## Searching over the biaxial strain in the (0001) plane for a target volume per atom in GaInTeSe (R3m)

Using GPAW with PBE+D3(BJ), we search for the biaxial strain in the (0001) plane at which the volume per atom of GaInTeSe (R3m) equals 29.501 Å³ within 0.060 Å³. Calculations are possible at -3, -2, -1 and 0 %, but not at any setting in between.

A first run at -2 % yields 28.747 Å³.

At this stage the value is too low. We know that stretching a crystal usually gives it more volume, so we move to 0 % and obtain 29.471 Å³.

This result is close enough to the target, so no further runs are needed.